Target: a band gap of 1.65 eV for Al2GaInN4 (I-42m), within 0.01 eV. Variable: shear strain between [100] and [001]. Method: PBE in VASP. For this search, runs are limited to 0, +2.25, +4.5 and +6.75 %.

Run 1 is made at 0 %. Result: 1.78 eV.

The first run used the outermost setting and gave a value that is too high. Only settings on one side remain, so the next run uses +4.5 %. It gives 1.72 eV.

Continuing in the same direction, the next run is at +6.75 %. It gives 1.66 eV.

This meets the target of 1.65 eV within the tolerance, and the search is complete after three runs.